## The ionisation energy of films with (11-20) faces compared with a target value

Among 12 films with (11-20) faces, a crystal with an ionisation energy of 5.62 eV, within 0.09 eV, is sought. Calculations with LDA in VASP are carried out for one candidate after another. The crystal structures had been relaxed with r2SCAN before these calculations.

The following table lists the candidates together with their band gap, taken from earlier calculations.

| candidate | crystal structure | film | band gap (eV) |
|---|---|---|---|
| Al2GaIn2P5(11-20) | R3m | 8.0 Å | 1.335 |
| B2PN(11-20) | R3m | 8.7 Å | 0.193 |
| ZnHgSe2(11-20) | P3m1 | 4.1 Å | 1.907 |
| Rb2PdC2(11-20) | P-3m1 | 10.7 Å | 1.155 |
| Li2S(11-20) | P6_3/mmc | 9.7 Å | 3.111 |
| Na2PdC2(11-20) | P-3m1 | 8.9 Å | 0.638 |
| SrZn2N2(11-20) | P-3m1 | 7.1 Å | 0.336 |
| Al2SbP(11-20) | P3m1 | 14.3 Å | 0.656 |
| AlGaSbAs(11-20) | P3m1 | 8.4 Å | 1.022 |
| MgCdTe2(11-20) | P3m1 | 9.2 Å | 1.917 |
| MgHgTe2(11-20) | R3m | 4.6 Å | 1.851 |
| BeCdHgSe3(11-20) | P3m1 | 8.1 Å | 1.248 |

The choice was guided by earlier results for films with (11-20) faces, in which the ionisation energy is mostly higher where the band gap is larger.

The first candidate is Na2PdC2(11-20), and its ionisation energy comes out as 4.03 eV.

The last value lies below the target. Moving to a larger band gap, ZnHgSe2(11-20) (1.907 eV) is calculated, and 6.06 eV is obtained.

A straight line through the last two results puts the target at a band gap of about 1.632 eV. Of the remaining candidates, MgHgTe2(11-20) comes closest with 1.851 eV, and it gives 5.67 eV.

The target 5.62 eV is thereby met, so this crystal was taken as the one looked for.